### The density of LiGaCo2O4 (C2/m) as a function of the biaxial strain in the (001) plane

This search aims to find the biaxial strain in the (001) plane at which LiGaCo2O4 (C2/m) attains a density of 5.726 g/cm³, to within 0.009 g/cm³, using PBEsol calculations in VASP 6.6.1. Only the settings 0, +1, +2 and +3 % were available for the calculations, and any answer must be drawn from them.

A first calculation at +1 % gives 5.657 g/cm³. The value so far was too low. Because stretching a crystal usually lowers its density, the next run used 0 %, which gave 5.728 g/cm³.

This meets the target of 5.726 g/cm³ within the tolerance, and the search stops. Interpolated between the calculated settings, the point giving exactly 5.726 g/cm³ lies at about +0.03 %.